## Progress on finding the biaxial strain in the (001) plane that gives Se2S (C2) the wanted maximum zone-centre phonon frequency without LO shift

For Se2S (C2) we set out to find the biaxial strain in the (001) plane at which its maximum zone-centre phonon frequency without LO shift reaches 302 cm⁻¹, within 1 cm⁻¹, by calculation with PBE+D3(BJ) in VASP. The set of settings we were able to run comprises -3, -2, -1 and 0 % and nothing else.

We began at −3 % and obtained 296 cm⁻¹. After the first run, made at an extreme of the range, came out too low, the direction of the search was fixed, and the following run at −2 % produced 299 cm⁻¹.

Drawing a straight line through the two most recent results puts the target near −1.0 %. We therefore chose −1 %, which is as close as the settings allow, and found 302 cm⁻¹. This lies within the tolerance, so the search ended here after three runs.